At which strain along [111] under uniaxial stress does the density of GaSb (zinc blende) come to 5.514 g/cm³, within 0.007 g/cm³? This was determined from PBEsol calculations performed in ABINIT. Runs are available at 0, +1, +2 and +3 % and at no other settings.

At +1 %, the initial run gave a value of 5.529 g/cm³. The value obtained so far was too high. Since stretching a crystal usually lowers its density, the next run used +3 %, which gave 5.459 g/cm³. With the target bracketed by the runs at +1 % and +3 %, the next point was taken at +2 %, giving 5.494 g/cm³. No setting met the tolerance. The target of 5.514 g/cm³ lies between the results for +1 % and +2 %, which are neighbouring settings, but neither result is close enough. The nearer of the two is +1 %, with 5.529 g/cm³, and linear interpolation between them places the target at about +1.4 %.